Task: among 12 crystals of three elements, locate one whose density lies within 0.100 g/cm³ of 5.817 g/cm³. Each candidate gets its own HSE06 calculation in VASP 6.6.1.

We already have the mean atomic mass of each candidate, listed here:

```
candidate                 mean atomic mass (u)
Al3InAs4 (Pmm2)                             62
HfSiSe4 (I4_1/amd)                          87
HgPb3Se4 (P-43m)                           142
AgInTe2 (I-42d)                            119
CdSnP2 (I-42d)                              73
Li4IN (R-3m)                                28
Mg3SbN (Pm-3m)                              42
Ga4Sb3P (P-43m)                             84
GaInS2 (R3m)                                62
GaIn6P7 (R3)                                70
KCdF3 (cubic perovskite)                    42
KNO3 (R3m)                                  20
```

Earlier results for crystals of three elements show that those with a higher mean atomic mass mostly have a higher density. This guides the choice of candidates.

Starting candidate CdSnP2. Result: 4.776 g/cm³. We need a higher value and turn to AgInTe2, with a higher mean atomic mass of 119 u. It returns 5.803 g/cm³. The result meets the target of 5.817 g/cm³, so this crystal is the answer.